Which of 11 films that contain nitrogen has an ionisation energy of 5.244 eV, within 0.080 eV? We calculate the ionisation energy candidate by candidate with PBE in the unnamed plane-wave code. Before the search starts, we list the mean nearest-neighbour distance of each candidate from earlier calculations.

```
candidate       crystal structure                   film  mean nearest-neighbour distance (Å)
AlBN2(11-20)                 P3m1                  5.7 Å                                 1.59
Sc2AlN3(110)               I4/mmm                  4.4 Å                                 2.05
InN(10-10)               wurtzite                  6.2 Å                                 2.09
Y2ScInN4(100)              I4/mmm                  7.2 Å                                 2.28
GaAlN2(11-20)                P3m1                  6.3 Å                                 1.85
AlN(11-20)               P6_3/mmc                  8.3 Å                                 1.89
ScInN2(11-20)                R-3m                  6.5 Å                                 2.13
AlBPN(11-20)                 P3m1                  9.5 Å                                 1.72
YScN2(001)                      –  9 Å, Y at the surface                                 2.25
AlGaAsN(11-20)               P3m1                  7.2 Å                                 2.01
TaNO(010)                  P2_1/c                  5.1 Å                                 1.93
```

Among films that contain nitrogen, a larger mean nearest-neighbour distance has mostly gone together with a lower ionisation energy in earlier results, and the search makes use of this.

1. Candidate one is ScInN2(11-20), which yields 4.280 eV.
2. This is too low, so we take a crystal with a smaller mean nearest-neighbour distance next: TaNO(010), whose mean nearest-neighbour distance is 1.93 Å. It gives 3.312 eV.
3. For TaNO(010) the value moves the wrong way. The mean nearest-neighbour distance guides the search only in part, and we continue. To raise the result, we pick AlBPN(11-20), whose mean nearest-neighbour distance is smaller at 1.72 Å. The calculation gives 5.047 eV.
4. To raise the result, we pick AlBN2(11-20), whose mean nearest-neighbour distance is smaller at 1.59 Å. The calculation gives 5.254 eV.

The result lies within the tolerance. We take this crystal as the answer and end the search.